The question was which of 14 crystals of space group P3m1 had a longitudinal speed of sound of 6.0 km/s, within 0.1 km/s. We calculated the longitudinal speed of sound one candidate at a time, with PET-OMat-S in UPET.

The table shows the volume per atom of the candidates, as found in earlier calculations.

```
candidate	volume per atom (Å³)
Mg4Se3S	25.937
AlFeAsN	15.788
AlCoNi	11.790
LuSc3Os8	17.043
Na12Zn2SeS7	22.328
TiCo6Si3Sn3	13.929
Si5Ge5C2	18.356
TaSi4C5	11.244
HfWC	14.135
In5Ni2Ag2Bi	21.785
CoNiPd2	13.289
Ag2RhIr	15.836
AgRhRu2	14.781
HfCrC	12.983
```

The choice followed earlier results for crystals of space group P3m1. In these, the longitudinal speed of sound was mostly lower where the volume per atom was larger.

The first candidate was HfCrC. Its longitudinal speed of sound came out as 4.8 km/s. The result was below the target. We chose TaSi4C5, whose volume per atom was smaller at 11.244 Å³. It gave 8.4 km/s. A straight line through the last two results put the target at a volume per atom of about 12.403 Å³. Of the crystals left, AlCoNi came nearest, with 11.790 Å³. It gave 6.0 km/s. The crystal matched the target. We stopped here.